The target is a formation energy of −1.278 eV/atom, within 0.050 eV/atom, among 12 crystals that contain zinc. Each candidate is calculated in turn with r2SCAN, using the unnamed code. Earlier calculations give the mean nearest-neighbour distance of each candidate, as listed below.

\begin{tabular}{lr}
\hline
candidate & mean nearest-neighbour distance (Å) \\
\hline
Zn2SeS (C2/m) & 2.53 \\
ScZnCuSe3 (Cm) & 2.45 \\
Zn5Hg2Te6S (R3m) & 2.62 \\
Na4ZnHg3As4 (I-42m) & 2.81 \\
ZrZnCu2Se4 (I-4) & 2.45 \\
ZnPbP2 (I-42d) & 2.44 \\
Zn2CdWO6 (Imm2) & 1.93 \\
ZnAu2Sn2Pb (R3m) & 2.78 \\
Zn4Cd2Se3S3 (Cm) & 2.41 \\
MgZn4S4O (Imm2) & 2.19 \\
ZnHg2Pb3Te6 (P3m1) & 2.88 \\
HfZnBi (Pmmn) & 2.94 \\
\hline
\end{tabular}

In earlier results for crystals that contain zinc, crystals whose mean nearest-neighbour distance is larger mostly had a higher formation energy. The search follows this rule within the family.

A first calculation, for Zn4Cd2Se3S3, yields −0.847 eV/atom. Too high a value calls for a smaller mean nearest-neighbour distance. The candidate MgZn4S4O, with 2.19 Å, is calculated next and gives −1.268 eV/atom. The search ends here, since this crystal meets the target of −1.278 eV/atom.